Which of 13 crystals that contain lead has a formation energy of -2.728 eV/atom, within 0.100 eV/atom? We calculate the formation energy for one candidate at a time with MACE-MPA-0 in MACE 0.3.16.

The table below summarizes what earlier calculations give for the volume per atom of each candidate.

| candidate | structure | volume per atom (Å³) |
|---|---|---|
| Ca2Pb2BiSbS | I4mm | 33.1 |
| Ge2Sn5Pb3 | R3m | 35.2 |
| La3PbAs3S | P-6m2 | 33.4 |
| ZnPbAsP | P3m1 | 26.3 |
| LiPb | CsCl type | 22.9 |
| BaHf2PbO6 | P4/mmm | 14.6 |
| MgHfTiPbO6 | R3m | 13.4 |
| RuPbS4 | Cmmm | 23.1 |
| Ca2ZrPbO6 | P4/mmm | 14.8 |
| BaTi3Pb2O9 | P3m1 | 13.1 |
| CdPbTe2 | C2/m | 32.0 |
| Pb3SeO2 | I4/mmm | 22.7 |
| Pb6TeSe2S3 | P4/mmm | 29.8 |

Among crystals that contain lead, earlier results indicate that the volume per atom and the formation energy tend to rise together. This is used to guide the choice.

Starting with ZnPbAsP, the calculation gives 0.028 eV/atom. With the result above the target, we try MgHfTiPbO6, whose volume per atom of 13.4 Å³ is smaller. Its result is -2.745 eV/atom. That makes it the crystal the search was after, and it ends after two runs.